I am looking for a crystal among 13 crystals of space group P6_3/mmc whose longitudinal speed of sound is 5.225 km/s, give or take 0.100 km/s. Each candidate is calculated separately with MACE-MPA-0 in MACE.

From earlier calculations I already have the volume per atom of every candidate. They are listed here.

```
candidate	volume per atom (Å³)
LaLuO3	16.204
SrO	21.063
Ta3CrC2	13.009
Nb2SbC	16.106
In2Cd2O5	15.341
ScHfSi	18.541
Mg3Sn	22.774
Ti2AlB	14.626
NdAlAu	22.749
WB2	9.310
Nb2RuC	14.111
C	5.765
Hf2InN	16.800
```

Earlier results for crystals of space group P6_3/mmc show that those with a larger volume per atom mostly have a lower longitudinal speed of sound. This relation guides the choice among the candidates. Starting with WB2, I obtain a longitudinal speed of sound of 6.879 km/s. Since the result is above the target, I picked a crystal with a larger volume per atom: Ta3CrC2, at 13.009 Å³. It gives 5.253 km/s. The result meets the target value 5.225 km/s, so this is the crystal I was looking for.